Finding the biaxial strain in the (0001) plane that gives MgGeN2 (R3m) a chosen strain normal to the plane

This section searches for the biaxial strain in the (0001) plane that brings the strain normal to the plane of MgGeN2 (R3m) to -0.404 %, to within 0.050 %, using PET-MAD-S 1.6 calculations in UPET. The choice is limited to -1.5, -0.75, +0.75 and +1.5 %, since these are the only settings at which runs can be made.

At +0.75 %, the first run yields -0.225 %. It is known that a crystal that is stretched in a plane usually gets thinner across it. As the value obtained so far is too high, the search moves to +1.5 %, and the result there is -0.438 %. This is within the tolerance of the target, so the search ends after two runs. By interpolation between the runs, the setting for exactly -0.404 % is about +1.380 %.